The task in this exercise is to find the strain along [1-100] under uniaxial stress that brings the mean nearest-neighbour distance of K2Sn2SbAs (P3m1) to 3.0629 Å, to within 0.0008 Å, using PBE as implemented in VASP. Calculations are available only at the following settings: -2, -1, 0, +1 and +2 %.

Starting at 0 %, the calculation yields 3.0596 Å.

Physics tells us that stretching a crystal usually moves its atoms apart. With the current value too low, the search moves to +2 %, which gives 3.0628 Å.

With this result inside the tolerance, the search ends after two runs.